For TiPtGe (half-Heusler), the share of Pt replaced by Ni is sought that brings the lattice parameter a to 5.697 Å, within 0.020 Å, using r2SCAN+rVV10 calculations in VASP 6.6.1. Calculations are available only at 0, 25, 50, 75 and 100 %.

Starting at 100 %, the value is 5.610 Å.

The opening run, at an extreme setting, gave too low a value. That leaves settings on a single side. Next is 75 %, with a result of 5.701 Å.

This is within the tolerance, so the search ends.

By interpolation, the setting for exactly 5.697 Å is about 76.1 %.